### Screening crystals that contain iron by net spin moment per atom

Which of 11 crystals that contain iron has a net spin moment per atom of 0.29 μB, within 0.06 μB? We calculate the net spin moment per atom for one candidate at a time, with vdW-DF-C09 in SIESTA.

Earlier work gives us the density of states near the Fermi level for all candidates. The table collects them.

| candidate | structure | DOS within 0.2 eV of the Fermi level (states/eV per atom) |
|---|---|---|
| Fe4N | Pm-3m | 1.304 |
| TiFeBi2O6 | R-3 | 0.389 |
| Ba2Fe2S2OF2 | I4/mmm | 0.467 |
| BaFeCO2 | P4/mmm | 0.353 |
| Fe3Si | Cu3Au type | 0.869 |
| Fe2Ni | antifluorite | 1.122 |
| KFeF3 | I4/mcm | 0.810 |
| FeNi2O3 | P-3m1 | 1.033 |
| CaFeCO2 | P4/mmm | 0.382 |
| FeNiPd2 | P2/m | 0.988 |
| FeCoNiPt | Pmm2 | 1.036 |

Earlier data on crystals that contain iron show a trend. Those with a higher density of states near the Fermi level mostly also have a larger net spin moment per atom. We let this trend guide the search.

FeNiPd2 goes first. It gives 1.08 μB. This is too high. So we pick a crystal with a lower density of states near the Fermi level: Ba2Fe2S2OF2, with 0.467 states/eV per atom. It gives 0.85 μB. Too high. BaFeCO2 has a lower density of states near the Fermi level, 0.353 states/eV per atom. Its result is 0.33 μB. So this crystal is the one we want. The search ends.